# Search over biaxial strain in the (100) plane for a target band gap of Sr2HfTiO6 (Amm2)

Calculations with vdW-DF-C09 in SIESTA were used to find at which biaxial strain in the (100) plane the band gap of Sr2HfTiO6 (Amm2) came to 2.48 eV, within 0.06 eV. The crystal structures had been relaxed with PBE before these calculations. The calculations could be set up only at the following settings: -3, -1.5, 0, +1.5 and +3 %.

At 0 %, the first result was 2.85 eV.
The value was above the target. With only one run the direction was unknown, so a second run followed at −1.5 %, giving 2.63 eV.
The straight line through the two latest points met the target at about −2.5 %. At −3 %, the nearest available setting, the result was 2.31 eV.
The search ended without a match. Settings −3 % and −1.5 % are neighbours, and their results bracketed 2.48 eV, yet both fell outside the tolerance. −1.5 % came closest at 2.63 eV, and linear interpolation placed the target near −2.2 %.